**Mean nearest-neighbour distance of AlIn3Sb3As (Pm) as a function of strain along [010] under uniaxial stress**

Calculations with PBE in CP2K were run to find the strain along [010] under uniaxial stress that brings the mean nearest-neighbour distance of AlIn3Sb3As (Pm) to 2.7380 Å, within 0.0007 Å. Only the following settings are available for the runs: 0, +1.2, +2.4 and +3.6 %.

With the first setting, 0 %, the value is 2.7243 Å.

So far the value is too low. Since stretching a crystal usually moves its atoms apart, the next setting lies on the side that corrects this, and +2.4 % gives 2.7335 Å.

From a linear estimate through the last two runs, the target lies at about +3.6 %. The closest setting, +3.6 %, gives 2.7379 Å.

This lies within the tolerance, and the search ends here.